**A search through crystals of the CsCl type for a given linear thermal expansion coefficient at 300 K**

Calculations with LDA in VASP, one candidate at a time, are used to find which of 12 crystals of the CsCl type has a linear thermal expansion coefficient at 300 K of 11.11 ×10⁻⁶/K, allowing 0.50 ×10⁻⁶/K. For every candidate, the bulk modulus is known from previous calculations, as the following table shows.

```json
[
  {"candidate": "CaHg", "bulk modulus (GPa)": 49.72},
  {"candidate": "ZnCu", "bulk modulus (GPa)": 151.86},
  {"candidate": "VCr", "bulk modulus (GPa)": 256.38},
  {"candidate": "AlCo", "bulk modulus (GPa)": 207.53},
  {"candidate": "AlIr", "bulk modulus (GPa)": 259.69},
  {"candidate": "AlNi", "bulk modulus (GPa)": 185.45},
  {"candidate": "YTl", "bulk modulus (GPa)": 69.69},
  {"candidate": "CaPd", "bulk modulus (GPa)": 71.39},
  {"candidate": "BePd", "bulk modulus (GPa)": 206.86},
  {"candidate": "VMo", "bulk modulus (GPa)": 257.13},
  {"candidate": "MgRh", "bulk modulus (GPa)": 141.24},
  {"candidate": "MgHg", "bulk modulus (GPa)": 63.44}
]
```

Among crystals of the CsCl type, the bulk modulus and the linear thermal expansion coefficient at 300 K tend to move in opposite directions in earlier results, so a higher bulk modulus points to a smaller linear thermal expansion coefficient at 300 K. This helps decide where to look.

The first candidate is VMo, and its linear thermal expansion coefficient at 300 K comes out at 6.05 ×10⁻⁶/K. Being too low, the result points towards a lower bulk modulus, so AlNi is tried next. Its bulk modulus is 185.45 GPa, and it yields 11.48 ×10⁻⁶/K. That is within the tolerance, so this crystal is the one the search was looking for, found after two runs.